Among 11 crystals of space group I-4, we look for an effective electron mass of 0.151 mₑ within 0.010 mₑ, calculating one candidate after another with PBEsol in GPAW. For each candidate, the band gap is known from earlier calculations and is shown below.

```
candidate    band gap (eV)
Si4PbC5              1.827
NaAl2AgTe4           1.444
ZnGaInSe4            1.116
SiSnS4               2.096
CaMgInAgSe4          1.182
Mg5Te4Se             2.295
GaInCdSe4            1.096
Li2AlInTe4           1.768
LiIn2CuSe4           0.456
Be4HgTe5             1.806
AlGa4Sb5             0.354
```

For crystals of space group I-4, earlier results link a larger band gap to a larger effective electron mass in most cases. Candidates are picked with this in mind. We begin with Si4PbC5, which gives 0.341 mₑ. Since the value is above the target, we turn to GaInCdSe4, with a smaller band gap of 1.096 eV. It returns 0.110 mₑ. A linear estimate from the last two results gives a band gap of about 1.226 eV. The closest remaining candidate is CaMgInAgSe4, at 1.182 eV, which yields 0.156 mₑ. This crystal falls within the tolerance and is therefore the match. The search took three runs.